# Search among tin-doped crystals for a target substitution energy

Which of 12 tin-doped crystals has a substitution energy of 0.77 eV, within 0.06 eV, is determined with PBEsol in VASP, the substitution energy being calculated for one candidate at a time.

The table below lists the distance to the site's neighbours of the candidates as known from earlier calculations.

```
candidate	crystal structure	defect	mean distance to neighbours (Å)
InAlSb2	R3m	Sn-doped, cell of 28 atoms	2.687
GaBAs2	R3m	Sn-doped, cell of 28 atoms	2.536
Hf6Ni16Ge7	Fm-3m	Sn-doped, cell of 29 atoms	2.460
SiB3	Imma	Sn-doped, cell of 32 atoms	2.173
Al4Ga2As5P	Cm	Sn-doped, cell of 36 atoms	2.584
Zn	fcc	Sn-doped, cell of 27 atoms	2.827
AlCu	R-3m	Sn-doped, cell of 32 atoms	2.768
CaZn2Sb2	P-3m1	Sn-doped, cell of 30 atoms	2.645
AlInCdO4	R3m	Sn-doped, cell of 28 atoms	2.040
GaInS3	R32	Sn-doped, cell of 30 atoms	2.634
LiTi2InO6	R3	Sn-doped, cell of 40 atoms	2.150
Ga	Cmce	Sn-doped, cell of 32 atoms	2.829
```

It is known from earlier results for tin-doped crystals that the substitution energy is mostly lower when the distance to the site's neighbours is larger. The search is directed accordingly. A substitution energy of 0.19 eV is obtained for the first candidate, Sn-doped Ga. Too low a value is obtained, so the search moves to a smaller distance to the site's neighbours. For Sn-doped InAlSb2, with 2.687 Å, the result is 0.82 eV. The target value of 0.77 eV is reached with this crystal, after two runs in total.